Among 10 crystals of space group P3m1, the aim is to find one with a c-axis lattice thermal conductivity at 300 K of 219.33 W/(m K), within 1.00 W/(m K), by calculating the c-axis lattice thermal conductivity at 300 K with PET-OMAD-S in UPET for one candidate after another.

Listed below is the mean atomic mass of every candidate, which is known in advance.

| candidate | mean atomic mass (u) |
|---|---|
| GaAlSb2 | 85 |
| AlIn2P3 | 58 |
| GaAlP2 | 40 |
| Ga6SbAs4P | 73 |
| SiC | 20 |
| BeCd2Se3 | 78 |
| GaB2As3 | 53 |
| MgHg2Te3 | 135 |
| Al6Sb2AsP3 | 48 |
| GaAlAs2 | 62 |

The choice is guided by earlier results for crystals of space group P3m1: in these, a higher mean atomic mass mostly comes with a lower c-axis lattice thermal conductivity at 300 K.

1. First comes Ga6SbAs4P, with a c-axis lattice thermal conductivity at 300 K of 10.07 W/(m K).
2. Since the result is too low, the next candidate has a lower mean atomic mass. This is SiC, at 20 u, and it gives 220.00 W/(m K).

The crystal thus meets the target within the tolerance, and the search ended.